For SiSe2 (Ibam), the question is what share of Se replaced by S gives a formation energy of -0.672 eV/atom, within 0.020 eV/atom. Runs at different settings were calculated in UPET 0.3.1 with PET-MAD-S 1.6+D3(BJ). It should be kept in mind that runs are possible only at 0, 25, 50, 75 and 100 %.

The first run, at 75 %, gives -0.744 eV/atom. Because the result is too low and the direction is not yet known, a second run is made at 25 %. This gives -0.577 eV/atom. Drawing a straight line through the last two results puts the target at about 53 %. The closest available setting is 50 %, and there the value is -0.659 eV/atom. The result is within the tolerance, so the search is complete after three runs.

To make the steps easier to follow, every run described above is listed in the table below in the order it was made.

```json
[
  {"share replaced (%)": 75, "formation energy (eV/atom)": -0.744},
  {"share replaced (%)": 25, "formation energy (eV/atom)": -0.577},
  {"share replaced (%)": 50, "formation energy (eV/atom)": -0.659}
]
```